Crystals that contain lead screened for a target linear thermal expansion coefficient at 300 K

One candidate at a time, PET-OMAD-S calculations in UPET are used to find which of 9 crystals that contain lead reaches a linear thermal expansion coefficient at 300 K of 20.99 ×10⁻⁶/K, to within 0.50 ×10⁻⁶/K.

Earlier calculations give the bulk modulus of all candidates. They are collected in the following table.

| candidate | structure | bulk modulus (GPa) |
|---|---|---|
| Lu3PbC | Pm-3m | 87.7 |
| WMoPb2O8 | I-4 | 70.1 |
| CdPb3Te4 | R-3m | 42.6 |
| Sr3PbO | Pm-3m | 43.6 |
| CdPb2Te3 | P-3m1 | 43.2 |
| CaPbS2 | P4/mmm | 56.5 |
| Ta2PbO6 | P-31m | 97.9 |
| Y3PbC | Pm-3m | 78.8 |
| BaPb | Cmcm | 22.0 |

Earlier results for crystals that contain lead show that those with a higher bulk modulus mostly have a smaller linear thermal expansion coefficient at 300 K. This trend, which holds for crystals that contain lead, was used to guide the choice. Starting with Y3PbC, a linear thermal expansion coefficient at 300 K of 11.27 ×10⁻⁶/K is obtained. Too low. Next is CdPb2Te3, whose bulk modulus is lower (43.2 GPa). Result: 19.22 ×10⁻⁶/K. A straight line through the last two results puts the target at a bulk modulus of about 35.3 GPa. Of those left, CdPb3Te4 comes nearest (42.6 GPa) and gives 22.30 ×10⁻⁶/K. Closest result so far: 22.30 ×10⁻⁶/K, for CdPb3Te4. By the guiding rule and the computed values, the wanted bulk modulus should fall between 42.6 GPa and 43.2 GPa. No untried candidate is found there, so the search toward 20.99 ×10⁻⁶/K is closed after three runs.